Target for this series: a mean nearest-neighbour distance of 1.9920 Å for ZnSiN2 (R-3m), within 0.0004 Å, by adjusting the strain along [0001] under uniaxial stress. Calculations are done with PBEsol in VASP. It should be recorded that runs were possible at 0, +0.8, +1.6 and +2.4 % and at no other settings.

The series began at 0 %, with a result of 1.9863 Å. The present result is too low, and because stretching a crystal usually moves its atoms apart, the appropriate side of the range is clear. The next run, at +0.8 %, returned 1.9890 Å. According to a linear estimate based on the last two runs, the target lies at about +1.69 %. The nearest possible setting is +1.6 %, and it gave 1.9918 Å. The result agrees with the target of 1.9920 Å within the tolerance, so no further runs are needed. The search took three runs.